## Search over biaxial strain in the (0001) plane for the density of Fe3Cu3Se5S (P3m1)

For Fe3Cu3Se5S (P3m1), the biaxial strain in the (0001) plane giving a density of 5.482 g/cm³, within 0.010 g/cm³, was sought. The runs used rev-vdW-DF2 in VASP 6.6.1. Runs were available for 0, +1, +2 and +3 %, and only for these.

The run at 0 % came first and yielded 5.671 g/cm³. +1 % was run next and gave 5.614 g/cm³. It lay on the side indicated by physics, since stretching a crystal usually lowers its density and the value so far had been too high. Taking a straight line through the previous two runs, the target lay at about +3.3 %. +3 % was the nearest setting available and gave 5.481 g/cm³. With this the target of 5.482 g/cm³ was met within the tolerance, and the search stopped.